The band gap as a selection criterion for crystals that contain germanium

This experiment searches 9 crystals that contain germanium for a band gap of 0.28 eV, allowing 0.05 eV either way. Each candidate is calculated separately with G0W0@PBE, using VASP. Structural relaxation was not part of these runs. It had been done before, with rev-vdW-DF2.

The table gives the known mean atomic mass of all candidates.

| candidate | structure | mean atomic mass (u) |
|---|---|---|
| GeBi3SbTe7 | P3m1 | 143 |
| Ge3SnTeSe3 | Pm | 88 |
| GeTe | rock salt | 100 |
| Ge3SnTe2S2 | Pm | 82 |
| GePbO2 | P4mm | 78 |
| Mg3GeO4 | Cm | 26 |
| Ge2Sn2Te3Se | Pm | 106 |
| GePbPBr | Pmn2_1 | 98 |
| Sc2Ge2Se5 | P-3m1 | 70 |

In earlier results for crystals that contain germanium, those with a higher mean atomic mass mostly had a smaller band gap. This trend is used to decide which candidate to try next.

Candidate 1 is Ge3SnTe2S2, giving 0.67 eV.

The result lies above the target, which points to a higher mean atomic mass. The next candidate is GeTe, with 100 u, and it gives 0.31 eV.

The deviation is within the tolerance. The crystal sought has therefore been found after two runs.